Finding the strain along [001] under uniaxial stress at which Ni3PdSi4 (Pm) reaches a chosen volume per atom

For Ni3PdSi4 (Pm), we look for the strain along [001] under uniaxial stress that brings the volume per atom to 12.709 Å³, allowing a tolerance of 0.007 Å³. Each run is a calculation with r2SCAN in VASP. It is worth stating the constraint explicitly: the only settings available for runs are 0, +1.2, +2.4 and +3.6 %.

We begin at 0 % and obtain 12.658 Å³. The value so far is too low. Since stretching a crystal usually gives it more volume, the next setting should lie on the side this indicates, and so we take +1.2 %, which gives 12.705 Å³. With 12.705 Å³ at +1.2 %, the target is met. In total we needed two runs.